Question: at which share of Al replaced by Ga does the formation energy of Al4SbAs3 (P-43m) reach -0.361 eV/atom, within 0.006 eV/atom? Calculations with PET-OMat-S in UPET are used to answer it. Runs are available only at 0, 25, 50, 75 and 100 %.

First, at 100 %: -0.261 eV/atom. Too high at the extreme setting means every candidate left lies on one side of it. The next run uses 50 % and returns -0.316 eV/atom. Drawing a straight line through the last two results puts the target near 9 %. At 0 %, the nearest setting available, the result is -0.372 eV/atom. The runs at 0 % and 50 % fall on either side of the target. At 25 %, in between, the value is -0.344 eV/atom. Since the results for 0 % and 25 % enclose the target of -0.361 eV/atom and both lie outside the tolerance, no available setting works. Of the two, 0 % is closer, giving -0.372 eV/atom. A straight line between them meets the target near 10 %.